The net spin moment per atom is to be 0.36 μB, within 0.03 μB, for one of 11 crystals of space group P3m1 that contain selenium. Candidates are calculated singly with PBE, using GPAW.

From earlier calculations, the volumes per atom of the candidates are as follows.

| candidate | volume per atom (Å³) |
|---|---|
| MnCuSe2 | 22.7 |
| MnZnSeS | 22.9 |
| MnNiTeSe | 18.8 |
| Mn2BeSeS2 | 20.5 |
| MnHgSeS | 26.4 |
| MnZnTeSe | 21.9 |
| MnCd2SeS2 | 25.7 |
| MnCdSe2 | 27.6 |
| CoCuSe2 | 20.1 |
| FeCuSe2 | 21.7 |
| Mn3CdSe4 | 26.9 |

Earlier results suggest that, for crystals of space group P3m1 that contain selenium, a larger volume per atom usually comes with a larger net spin moment per atom, so we choose accordingly.

1. We begin with MnCuSe2, which gives 1.05 μB.
2. The result is too high, so a crystal with a smaller volume per atom comes next: CoCuSe2, with a volume per atom of 20.1 Å³. It gives 0.35 μB.

CoCuSe2 meets the target with 0.35 μB, after two runs.